## Finding the strain along [110] under uniaxial stress at which In5Bi3 (I4/mcm) has the desired transverse strain

For In5Bi3 (I4/mcm), the strain along [110] under uniaxial stress is sought at which the transverse strain equals 0.369 % to within 0.070 %. The calculations use SevenNet-0 in SevenNet. Runs can be carried out at the following settings only: -1.5, -0.75, +0.75 and +1.5 %.

The first run, at -1.5 %, gives 0.734 %.

As a crystal that is stretched in one direction usually shrinks across it, and the present result is too high, the setting -0.75 % lies on the appropriate side. Its run gives 0.367 %.

This agrees with the target of 0.369 % within the tolerance. The search stops.

For exactly 0.369 %, interpolation between the runs gives a setting of about -0.754 %.